At which pressure does the lattice parameter b of Ta2Nb3N5 (C2/m) reach 3.069 Å, within 0.002 Å? Calculations with PBEsol in VASP are used to find out. Calculations are available only at 0, 2, 4 and 8 GPa.

At 4 GPa, the starting point, the result is 3.072 Å. The value so far is too high. Since pressure usually shortens the lattice parameters, the next setting is 8 GPa. It gives 3.063 Å. The target of 3.069 Å falls between the results of the neighbouring settings 4 GPa and 8 GPa. Both results lie outside the tolerance, so no setting is found. Of the two, 4 GPa comes closest, with 3.072 Å. Interpolating linearly gives about 5.3 GPa.